The question considered here is the strain along [0001] under uniaxial stress at which HfNbO4 (R-3m) attains a density of states near the Fermi level of 0.93 states/eV per atom, with a tolerance of 0.01 states/eV per atom. Calculations with PBE, carried out in VASP, are used to answer it. Calculations are available only at 0, +1.2, +2.4 and +3.6 %.

Initially, a run is made at 0 %. It returns 1.00 states/eV per atom. A value that is too high at the very edge of the range leaves only one direction open. Accordingly, +2.4 % is tried next, with a result of 0.93 states/eV per atom. This satisfies the tolerance. The search therefore ends, having required two runs in total.